The question is at which biaxial strain in its plane the electron affinity of TlI (single layer) reaches 2.475 eV, within 0.007 eV. Calculations with SCAN in VASP 6.6.1 answer it. Calculations are available only at 0, +1.5, +3 and +4.5 %, so the answer must be chosen from these settings.

The search begins at 0 % with a value of 2.463 eV. The value from the first run, made at a limiting setting, falls below the target. The search therefore continues on the only side left, where +1.5 % gives 2.497 eV. The target of 2.475 eV falls between the results for the neighbouring settings 0 % and +1.5 %, yet both miss it by more than the tolerance. The nearest result is 2.463 eV for 0 %. Linear interpolation places the target at about +0.5 %.